We wish to determine the pressure that brings the density of Zn4SeS3 (P-43m) to 4.570 g/cm³, to within 0.040 g/cm³. The calculations are made in Quantum ESPRESSO with PBE+U. In the present case, a calculation can be run at 0, 5, 10 and 15 GPa only.

To begin with, we try 15 GPa, and the result is 5.037 g/cm³.

Our result is too high, and we use what is known to decide the next step. As pressure raises the density, the appropriate setting is 10 GPa. With it we obtain 4.826 g/cm³.

The last two runs define a straight line, which crosses the target at approximately 3.9 GPa. At the nearest available setting, 5 GPa, we obtain 4.582 g/cm³.

The result, 4.582 g/cm³ at 5 GPa, is close enough to 4.570 g/cm³, and the search ends here after three runs.